**Screening crystals of space group I4/mmm for a target mean nearest-neighbour distance**

For 15 crystals of space group I4/mmm, the aim is to find one with a mean nearest-neighbour distance of 2.6818 Å (tolerance 0.0300 Å). The mean nearest-neighbour distance was obtained one candidate at a time, using r2SCAN in the unnamed code. The following table lists the mean atomic mass of the candidates, which is known beforehand.

```
candidate   mean atomic mass (u)
LaAl4                       49.4
InPd4Sn2Sb                 112.5
HfTi3O8                     37.5
Sr3Ti2O7                    39.2
Hf2TaC3                     95.7
TaNb6                      105.5
CaCo2Ge2                    60.6
NbPd3                      103.0
Y3InN4                      54.7
PtRhIr2                    170.6
Ta3Cu2                     134.0
Nb4CrN5                     49.4
Co2Pd3Si10                  47.9
TiNbAl2                     48.7
GaNi7P2                     54.3
```

Earlier results for crystals of space group I4/mmm indicate that those with a higher mean atomic mass mostly have a larger mean nearest-neighbour distance, and the choice was guided by this.

Co2Pd3Si10 was calculated first and gives 2.3824 Å.

To bring the result up, Hf2TaC3 was tried, having a higher mean atomic mass of 95.7 u. It gives 2.2541 Å.

Contrary to the rule of thumb, Hf2TaC3 moved the result away from the target. Mean atomic mass alone does not decide the outcome, and the search goes on. As the result is below the target, Ta3Cu2 was chosen next for its higher mean atomic mass (134.0 u). This gives 2.6771 Å.

The result lies within tolerance, so this is the crystal being searched for.